At which share of Ga replaced by Al does GaAs (zinc blende) reach a Poisson's ratio of 0.2539, within 0.0006? We answer that by running PW91 calculations in GPAW 26.7.0. The runs are limited to 25, 50, 75 and 100 %, with nothing in between.

Our first run is at 50 %, and it comes out at 0.2462. The value is below the target, but one run doesn't tell us which way to move. At 25 % we get 0.2423. If you draw a straight line through the last two points, it reaches the target near 99 %. So we go to 100 %, the closest available, and get 0.2535. This is close enough to 0.2539, within the tolerance, so the search is done after three runs.

Here are all the runs from above, in the order we did them.

| share replaced (%) | Poisson's ratio |
|---|---|
| 50 | 0.2462 |
| 25 | 0.2423 |
| 100 | 0.2535 |